### Search over number of layers for a set minimum direct gap of WO2 (P6_3/mmc)

At what number of layers does the minimum direct gap of WO2 (P6_3/mmc) reach 1.864 eV, within 0.020 eV? To be settled by LDA calculations in GPAW. Structures were relaxed beforehand with rev-vdW-DF2. We are restricted to 1, 2, 3 and 4 layers. Any other setting cannot be run.

At 4 layers the result is 1.550 eV. A value below the target at the end of the range leaves only one direction open. The run with 2 layers comes next and gives 1.660 eV. The change was in the right direction but too small. Continued to 1 layer, which gives 1.873 eV. That meets the target of 1.864 eV within tolerance. No further runs needed.